The question addressed is which of 11 crystals of space group R3m reaches a maximum zone-centre phonon frequency without LO shift of 165.3 cm⁻¹, within 10.0 cm⁻¹. The maximum zone-centre phonon frequency without LO shift is obtained candidate by candidate from PBE calculations in the unnamed plane-wave code. The candidates and their bulk modulus, as known from earlier calculations, are given in the table below.

```
candidate    bulk modulus (GPa)
Hf4SeS7                      42
MgPb4Te2Se3                  45
Cd3Hg2Se2S3                  48
HgZnTe2                      38
Al2Ga2Sb3As                  49
GeSnTeSe                     32
InBSb2                       50
NaZrS2                       60
Ti2GaNi2P                   147
In3BAs2P2                    61
ZnPbSeS                      40
```

Among crystals of space group R3m, a higher bulk modulus has in earlier results mostly gone with a higher maximum zone-centre phonon frequency without LO shift, and the selection is guided accordingly.

For Ti2GaNi2P, the first candidate, the maximum zone-centre phonon frequency without LO shift comes out as 312.6 cm⁻¹. Since the result is too high, the search moves to a lower bulk modulus. The candidate In3BAs2P2, whose bulk modulus is 61 GPa, gives 677.0 cm⁻¹. Against the expected tendency, In3BAs2P2 gives a value further from the target. This shows that the bulk modulus alone does not determine the outcome, and the search proceeds. Since the result is too high, the search moves to a lower bulk modulus. The candidate GeSnTeSe, whose bulk modulus is 32 GPa, gives 165.4 cm⁻¹. This result matches the target within the tolerance, so the crystal is the one being looked for. The search required three runs.